The task is to find which of 13 films that contain cadmium has a band gap of 1.390 eV, within 0.080 eV. The band gap is calculated for one candidate at a time, with PBEsol in VASP 6.6.1.

Each candidate already has a calculated mean nearest-neighbour distance. The values are as follows.

| candidate | crystal structure | film | mean nearest-neighbour distance (Å) |
|---|---|---|---|
| CdAg(110) | CsCl type | 4.7 Å | 2.8729 |
| Cd4Te2SeS(11-20) | R3m | 4.4 Å | 2.5958 |
| CaLaCd2(110) | Heusler | 8.1 Å | 3.2412 |
| KCdSb(100) | P4/nmm | 4.8 Å | 3.0324 |
| Ga4CdSb4S(11-20) | R3m | 6.4 Å | 2.5570 |
| Hf4CdPt(100) | C2/m | 5.6 Å | 2.8272 |
| Cd2Pb3Te4Se(11-20) | R-3m | 6.6 Å | 2.8552 |
| ZnCdTe2(11-20) | R3m | 6.6 Å | 2.6422 |
| Cd4HgS5(11-20) | R3m | 6.2 Å | 2.4757 |
| ZnCd2SeS2(100) | I-4m2 | 4.1 Å | 2.3734 |
| CdPbS2(100) | Pmn2_1 | 3.9 Å | 2.5497 |
| CdBiS2Cl(001) | Pnma | 6.3 Å | 2.5995 |
| Al2CdSnSb4(010) | Cm | 9.0 Å | 2.6957 |

Among films that contain cadmium, a larger mean nearest-neighbour distance mostly goes with a smaller band gap. Earlier results show this. The choice of candidate follows from it. First candidate: Ga4CdSb4S(11-20). The calculation gives 0.269 eV. Too low. The next pick is ZnCd2SeS2(100), whose mean nearest-neighbour distance is smaller, at 2.3734 Å. The result is 1.962 eV. Linear estimate: the target lies at a mean nearest-neighbour distance of about 2.4354 Å. Among those left, Cd4HgS5(11-20) is closest, with 2.4757 Å. It gives 1.522 eV. The last two results suggest, on a straight line, a mean nearest-neighbour distance of about 2.5064 Å. The nearest candidate still open is CdPbS2(100) (2.5497 Å). Its result is 1.359 eV. That is the crystal looked for. No further candidates are needed.